We look for a crystal with an electron affinity of 4.13 eV, within 0.09 eV, among 11 films that contain oxygen. Each candidate is calculated separately with PBEsol, using the unnamed code. For each candidate, the mean nearest-neighbour distance has been computed before. The following table lists these values.

| candidate | crystal structure | film | mean nearest-neighbour distance (Å) |
|---|---|---|---|
| La2ScInO6(010) | P2_1/c | 11.3 Å | 2.1373 |
| AmRbO2F2(11-20) | R-3m | 4.2 Å | 2.1378 |
| SnO2(101) | rutile | 8.0 Å | 2.0314 |
| SrSnO3(001) | Pnma | 8.6 Å | 2.1108 |
| Si6SO11(10-11) | – | 14 Å, S at the surface | 1.6463 |
| RbReO4(001) | I4_1/a | 9.7 Å | 1.9281 |
| Si6SeO11(10-11) | – | 14 Å, Se at the surface | 1.6706 |
| ThZrTiO6(010) | Cm | 7.8 Å | 1.9495 |
| Li3AlGa2O6(010) | Cm | 9.2 Å | 1.7859 |
| Mg2ZnCdO4(11-20) | P3m1 | 5.0 Å | 1.9354 |
| SiO2(10-11) | – | 14 Å, O at the surface | 1.5970 |

Previous work on films that contain oxygen indicates that a larger mean nearest-neighbour distance usually accompanies a smaller electron affinity. This relation helps decide which candidate to try next.

Starting with Si6SeO11(10-11), we obtain 4.71 eV. The value is above the target. The next candidate therefore has a larger mean nearest-neighbour distance: Li3AlGa2O6(010), at 1.7859 Å, gives 4.10 eV. Its result matches the target of 4.13 eV within the tolerance, so the search stops after two runs with this crystal.